**Identifying a crystal with a required lattice parameter c among crystals of space group P2/m that contain ruthenium**

Which of 9 crystals of space group P2/m that contain ruthenium has a lattice parameter c of 6.6646 Å within 0.0600 Å? To answer this, candidates were calculated one after another using PBEsol as implemented in CP2K 2026.2.

The candidates and their known mean atomic mass are as follows.

| candidate | mean atomic mass (u) |
|---|---|
| TiNi2RuSi8 | 40.9 |
| NiPdRu2Si8 | 49.3 |
| ZrHfTiRuN4 | 59.3 |
| Al5Cu2Ru3 | 56.5 |
| Ru5Si3Ge2 | 73.5 |
| CoNiRu2Si8 | 45.4 |
| NiIrRu2Si8 | 56.5 |
| RuW3 | 163.1 |
| Al5Ni2Ru3 | 55.6 |

Among crystals of space group P2/m that contain ruthenium, a higher mean atomic mass has in earlier results mostly gone with a smaller lattice parameter c. The selection of candidates was guided accordingly. The first calculation, for TiNi2RuSi8, yields a lattice parameter c of 7.4994 Å. The value lies above the target. The next candidate, Ru5Si3Ge2, has a higher mean atomic mass of 73.5 u and yields 6.6393 Å. The search thus ends with this crystal, whose value agrees with the target of 6.6646 Å within the tolerance.